Search for the biaxial strain in the (001) plane that sets the density of Al6Cu3IrRu4 (Amm2)

At what biaxial strain in the (001) plane does the density of Al6Cu3IrRu4 (Amm2) reach 8.578 g/cm³, within 0.008 g/cm³? Calculations with r2SCAN in the unnamed plane-wave code are used to answer this. The available settings are limited to 0, +0.5, +1 and +1.5 %.

The search begins at +1.5 %, with a result of 8.418 g/cm³. Given that stretching a crystal usually lowers its density and that the present value is too low, the next run uses +0.5 %. Its result is 8.521 g/cm³. A straight line through the last two runs reaches the target at about -0.05 %. The nearest available setting is 0 %, which gives 8.574 g/cm³. With this result inside the tolerance, the search is complete after three runs.